### Picking a crystal from films with (110) faces that contain tellurium to match a set surface energy

I search 10 films with (110) faces that contain tellurium for a surface energy of 0.8 J/m², allowing 0.1 J/m². One candidate at a time, I compute the surface energy with PET-OMAD-S in UPET. For each candidate I already know the mean nearest-neighbour distance from earlier calculations:

| candidate | crystal structure | film | mean nearest-neighbour distance (Å) |
|---|---|---|---|
| MgHgTe2(110) | I-42d | 13.7 Å | 2.7633 |
| TaTe4(110) | P4/mcc | 9.2 Å | 2.8295 |
| GaCuTe2(110) | I-42d | 6.5 Å | 2.5435 |
| ReMoTe2S2(110) | Imm2 | 15.0 Å | 2.4673 |
| Cs2Te(110) | Pnma | 9.7 Å | 3.6652 |
| Zr5Te4(110) | I4/m | 7.6 Å | 2.8939 |
| ReTe2(110) | Pa-3 | 9.2 Å | 2.6118 |
| CoTe2(110) | Pa-3 | 4.4 Å | 2.4385 |
| Sb4Te3Se3(110) | P-1 | 7.0 Å | 2.7011 |
| SnPbTe2(110) | P4/mmm | 19.4 Å | 3.0463 |

In earlier results for films with (110) faces that contain tellurium, the surface energy is mostly lower when the mean nearest-neighbour distance is larger. This tells me which candidate to try.

My first choice is SnPbTe2(110), which gives 0.2 J/m².

Too low. I move to a smaller mean nearest-neighbour distance and choose CoTe2(110) (2.4385 Å), which gives 0.8 J/m².

That matches the target of 0.8 J/m² within the tolerance, so I stop here.